Target: a mean nearest-neighbour distance of 2.412 Å within 0.030 Å, among 16 crystals of two elements. Each candidate was calculated individually with PBEsol using Quantum ESPRESSO. For all candidates, the mean atomic mass is already known and is given in the following table.

\begin{tabular}{lrr}
\hline
candidate & structure & mean atomic mass (u) \\
\hline
VP2 & C2/m & 38 \\
Zr3P4 & I-43d & 57 \\
Co3Si2 & P-6m2 & 47 \\
PdPb2 & I4/mcm & 174 \\
CrFe3 & P-6m2 & 55 \\
Ni2Ge & P6\_3/mmc & 63 \\
TiSe & Pnma & 63 \\
MnSi & CsCl type & 42 \\
CuRh & R-3m & 83 \\
AuSn3 & Cu3Au type & 138 \\
SbO2 & C2/c & 51 \\
MgSc & CsCl type & 35 \\
Ti2Co & antifluorite & 52 \\
Cu5Pt & P4/mmm & 85 \\
FePt & CsCl type & 125 \\
TiPd & P4/nmm & 77 \\
\hline
\end{tabular}

Among crystals of two elements, a higher mean atomic mass has mostly gone with a larger mean nearest-neighbour distance in earlier results, and the selection was made accordingly. For TiSe, the first candidate, the calculated mean nearest-neighbour distance is 2.511 Å. The value lies above the target. Ti2Co, whose mean atomic mass is lower at 52 u, was calculated next and gives 2.478 Å. Since the value exceeds the target, MnSi was taken next because of its lower mean atomic mass of 42 u. The result is 2.396 Å. This crystal is the one sought, and the search ends after three runs.